**A screen of crystals that contain lithium for a given formation energy**

The aim is to find, among 11 crystals that contain lithium, one with a formation energy of -1.8547 eV/atom (tolerance 0.0900 eV/atom). Candidates are calculated one by one using PBE in Quantum ESPRESSO.

Previous calculations supply the mean nearest-neighbour distance of each candidate, shown in the table that follows.

```
candidate           mean nearest-neighbour distance (Å)
LiSiBO4 (I-4)                                    1.5849
CsRbLi4I6 (C2/m)                                 2.9992
LiInCdNi (F-43m)                                 2.7642
LiZn2Ir (Heusler)                                2.6126
NaLiSe2 (P6_3/mmc)                               2.6698
LiNiSn2 (P-3m1)                                  2.6426
LiAu2Sb2 (I4/mmm)                                2.9524
LiMgHgPd (F-43m)                                 2.8209
NaLiPtH4 (I-4m2)                                 1.8659
Li3Sb (P6_3/mmc)                                 2.7023
LiAlSiGeO6 (C2)                                  1.7366
```

Earlier work on crystals that contain lithium suggests that their mean nearest-neighbour distances and formation energies mostly rise together, a larger mean nearest-neighbour distance going with a higher formation energy. That guided the selection here.

First candidate: LiInCdNi, -0.2030 eV/atom. As the result exceeds the target, the next candidate has a smaller mean nearest-neighbour distance. NaLiPtH4 (1.8659 Å) yields -0.3782 eV/atom. Too high. Moving to a smaller mean nearest-neighbour distance, the search takes LiSiBO4, at 1.5849 Å, which returns -2.5768 eV/atom. Taking the last two results as points on a straight line places the target at a mean nearest-neighbour distance near 1.6772 Å. With 1.7366 Å, LiAlSiGeO6 is the nearest remaining candidate. It gives -2.4111 eV/atom. The search ended without a match. On the results gathered and the rule that guided the search, the wanted crystal should have a mean nearest-neighbour distance between 1.7366 Å and 1.8659 Å, but none of the untried candidates falls in that range. The closest result was that of LiAlSiGeO6, at -2.4111 eV/atom.